Among 12 films that contain indium, one with a surface energy of 1.424 J/m², within 0.050 J/m², is sought. Each candidate gets a separate PET-OMAD-S calculation in UPET 0.3.1. For each candidate, the mean nearest-neighbour distance from earlier calculations is as follows:

```
candidate           crystal structure    film  mean nearest-neighbour distance (Å)
Sc2Al2InN5(110)                  C2/m  11.7 Å                                2.004
InN(11-20)                   wurtzite   3.6 Å                                2.053
Mg5In(10-10)                    P-62m   4.8 Å                                3.094
InPt2As(100)                   Pmn2_1   3.7 Å                                2.496
LiInSe2(010)                   Pna2_1  12.6 Å                                2.521
In3SbP2(11-20)                   P3m1   8.6 Å                                2.579
AlGaIn2As4(010)                    Cm   8.4 Å                                2.494
In3As2P(11-20)                   P3m1   4.3 Å                                2.552
Al2GaIn2As5(11-20)                R3m   4.2 Å                                2.468
TaInO4(001)                      P2/c  10.3 Å                                1.940
Al3InN4(11-20)                   P3m1   6.4 Å                                1.862
GaInAsN(11-20)                   P3m1   7.5 Å                                2.075
```

Earlier results for films that contain indium show that a larger mean nearest-neighbour distance mostly goes with a lower surface energy. This guides the choice.

First calculated is AlGaIn2As4(010): 0.588 J/m².

The value falls short of the target, which points to a smaller mean nearest-neighbour distance. InN(11-20), with 2.053 Å, gives 1.224 J/m².

A straight line through the last two results puts the target at a mean nearest-neighbour distance of about 1.914 Å. Of the remaining candidates, TaInO4(001) comes nearest, at 1.940 Å, and gives 1.437 J/m².

This is the crystal the search was looking for.